### Screening of crystals that contain oxygen for a chosen density

Among 11 crystals that contain oxygen, one with a density of 6.6 g/cm³ is sought. The tolerance is 0.1 g/cm³. Calculations use r2SCAN in the unnamed code and cover one candidate per run.

The candidates and their known mean atomic masses are as follows.

\begin{tabular}{lrr}
\hline
candidate & structure & mean atomic mass (u) \\
\hline
TaGaO4 & I4\_1/amd & 52.44 \\
Ba2GeO4 & I4/mmm & 58.76 \\
Sr2ZrSnO6 & P4/mmm & 48.12 \\
LaTiO3 & Pnma & 46.95 \\
ZrHf3O8 & P2/m & 62.89 \\
Ba2SrZr2SnO9 & Cmmm & 53.83 \\
BaSrOsO4 & I4mm & 68.45 \\
SrPbO2 & P-3m1 & 81.70 \\
La2MnGaO6 & R-3 & 49.85 \\
LaLuO3 & Pnma & 72.38 \\
Mg3ZnGe2O8 & R-3m & 29.40 \\
\hline
\end{tabular}

The choice of candidates relies on earlier results for crystals that contain oxygen. There, the density mostly rises with the mean atomic mass. Those with a higher mean atomic mass mostly have a higher density. The search starts with Sr2ZrSnO6. The calculated density is 5.8 g/cm³. Since the value is too low, Ba2SrZr2SnO9 follows. Its mean atomic mass of 53.83 u is higher. The calculation gives 6.2 g/cm³. The last two results define a straight line. It reaches the target near a mean atomic mass of 59.54 u. Ba2GeO4 is the nearest candidate left, at 58.76 u. It gives 6.6 g/cm³. Its value meets the target of 6.6 g/cm³ within the tolerance. The search stops with this crystal.